### A search of crystals that contain bismuth by band gap

The question is which of 14 crystals that contain bismuth has a band gap of 0.52 eV, within 0.06 eV. I calculated the band gap for one candidate at a time, with PBEsol+D3 in SIESTA 5.4.2.

From earlier calculations we have the volume per atom for each candidate:

```
candidate     structure  volume per atom (Å³)
AgBiPCl             R3m                22.417
GaIn3Bi2As2       P-4m2                31.294
CaMg2Bi2          P-3m1                29.090
K2BiSbO6             R3                16.442
AlInBiAs           Pmm2                29.719
KLiBi2O6            R32                13.850
Ba2BiSbO6         Fm-3m                15.809
InBiTeSe2           R3m                27.333
Al2BiAs            P3m1                27.067
BiSI               Pnma                28.307
Bi2Te2Se           R-3m                31.302
BiIO               Pnma                24.370
Bi2Sb2Te3Se3         Pm                29.740
In2BiSb             R3m                35.977
```

Earlier results for crystals that contain bismuth show that those with a larger volume per atom mostly have a smaller band gap. I used that to choose among the candidates.

1. I started with AlInBiAs, which gives 0.00 eV.
2. This falls short. BiIO has a smaller volume per atom, 24.370 Å³, so I tried it next. It gives 1.97 eV.
3. The linear estimate from the last two results points to a volume per atom near 28.307 Å³. The closest remaining candidate is BiSI, with 28.307 Å³. Its result is 1.54 eV.
4. The value is too high. Next came CaMg2Bi2, with a larger volume per atom of 29.090 Å³. That gives 0.52 eV.

That matches the target of 0.52 eV. The search ends with this crystal, after four runs.